**Screening crystals that contain zinc for a target band gap**

This search targets a band gap of 3.254 eV, within 0.080 eV, among 16 crystals that contain zinc. Each candidate is calculated separately with PBE+D3 in SIESTA.

The following table gives the known mean atomic mass of every candidate.

| candidate | structure | mean atomic mass (u) |
|---|---|---|
| MgZn2PbTe4 | P-4m2 | 109.08 |
| MgZn3CdSe5 | R3m | 72.77 |
| MgZn2O3 | Cm | 33.84 |
| Ba2ZnHgO4 | P4/mmm | 75.58 |
| ZnSnAs2 | I-42d | 83.48 |
| ZnGa2Te4 | I-42m | 102.18 |
| MgZnPI | P3m1 | 61.89 |
| ZnSnO3 | R-3 | 46.42 |
| ZnP2 | I4_122 | 42.44 |
| Zn4Si2GeSnN8 | P1 | 38.82 |
| MgZnO2 | P4/mmm | 30.42 |
| MgZnSiGeO6 | R3 | 28.64 |
| Mg5ZnSe6 | P4/mmm | 55.06 |
| ZnTe | wurtzite | 96.49 |
| Zn2SiSnN4 | Pc | 41.70 |
| Mg3ZnTe4 | P-43m | 81.09 |

Earlier results for crystals that contain zinc show that a higher mean atomic mass mostly goes with a smaller band gap, which guides the choice of candidates.

The search begins with MgZnO2. Its calculated band gap is 1.649 eV. Since the value lies below the target, we choose MgZnSiGeO6, a crystal with a lower mean atomic mass (28.64 u). It returns 3.309 eV. No further candidates need to be examined, since this crystal meets the tolerance.